Matching the lattice parameter b of Co2NiPdPt2 (C2/m) to a goal through the pressure

The question here is at which pressure the lattice parameter b of Co2NiPdPt2 (C2/m) reaches 3.8044 Å, within 0.0020 Å. We answer it with PBE calculations in SIESTA. The available settings are limited to 0, 1.5, 3 and 6 GPa.

We start at 0 GPa and get 3.8131 Å.

Our current value is too high, and pressure usually shortens the lattice parameters. The search therefore moves to 1.5 GPa, which gives 3.8045 Å.

The result is close enough to the target, so we are done after two runs.